This problem asks for the thickness of a film with (110) faces that brings the band gap of TlBr (rock salt) to 2.71 eV, within 0.06 eV. Each run is a PW91 calculation in Quantum ESPRESSO 7.5. The geometries used here come from a relaxation carried out beforehand with PBEsol. Runs are possible at 4.6, 9.3, 13.9 and 18.6 Å, and at no intermediate or other setting.

Starting at 13.9 Å, the calculation gives 2.42 eV. The value is too low, but the direction in which to move is not yet known. A second run is therefore made at 9.3 Å, giving 2.74 eV. This is within the tolerance, and the search ends here.